**Pressure and the mean nearest-neighbour distance of La2CoNi (R3m)**

The task for La2CoNi (R3m) is to find the pressure that brings its mean nearest-neighbour distance to 2.64 Å, within 0.01 Å, using rev-vdW-DF2 calculations in CP2K 2026.2. Only 0, 2, 4 and 6 GPa are available as settings for the runs.

A first run is made at 0 GPa and gives 2.66 Å.

Current result is too high, and pressure usually brings the atoms closer together. That points to 4 GPa, which comes out at 2.62 Å.

Fitting a straight line to the last pair of runs points to about 2.0 GPa. At 2 GPa, the nearest setting on offer, the result is 2.64 Å.

Close enough to 2.64 Å. Done after three runs.